## Screening crystals that contain chlorine for a target volume per atom

Which of 12 crystals that contain chlorine has a volume per atom of 38.65 Å³, within 0.90 Å³? We calculate the volume per atom with revTPSS in VASP, one candidate at a time. We already know the mean atomic mass of all candidates. They are listed below.

| candidate | structure | mean atomic mass (u) |
|---|---|---|
| CsMgCl3 | P6_3/mmc | 52.71 |
| Cs2WCl6 | Fm-3m | 73.60 |
| CuCl | zinc blende | 49.50 |
| Cs2In2Br3Cl3 | Fmm2 | 84.15 |
| Li2ClF | P4/mmm | 17.08 |
| AgCl | rock salt | 71.66 |
| LaCN2Cl | P2_1/m | 42.88 |
| CsCdI2Cl | Pmmm | 106.91 |
| LaBi2ClO4 | P4/mmm | 82.04 |
| CsGeI2Cl | Pmmm | 98.96 |
| Cs2YAgCl6 | Fm-3m | 67.53 |
| NaCl | rock salt | 29.22 |

For crystals that contain chlorine, a higher mean atomic mass mostly goes with a larger volume per atom, according to earlier results. This helps us decide which candidate to try.

For Li2ClF, our first candidate, the calculation gives 12.95 Å³.

The result is below the target. We therefore pick a crystal with a higher mean atomic mass, Cs2In2Br3Cl3 (84.15 u), and get 36.30 Å³.

A linear estimate gives a mean atomic mass of about 90.90 u for the target. The nearest remaining candidate is CsGeI2Cl (98.96 u), which gives 38.07 Å³.

This lies within the tolerance of the target, so we have found our crystal.